This study searches for the pressure that brings the mean nearest-neighbour distance of Be2C (antifluorite) to 1.840 Å, to within 0.003 Å, using RPBE calculations in GPAW 26.7.0. Only the settings 0, 5, 10, 15 and 20 GPa were available for the runs.

Starting from 0 GPa, the first result is 1.895 Å. At this point the result is too high. It is known that pressure usually brings the atoms closer together. This points the search toward 10 GPa, where the value is 1.865 Å.

A straight line through the last two runs reaches the target at about 18.3 GPa. The nearest available setting is 20 GPa, which gives 1.840 Å. This is within the tolerance of the target, so the search ends here.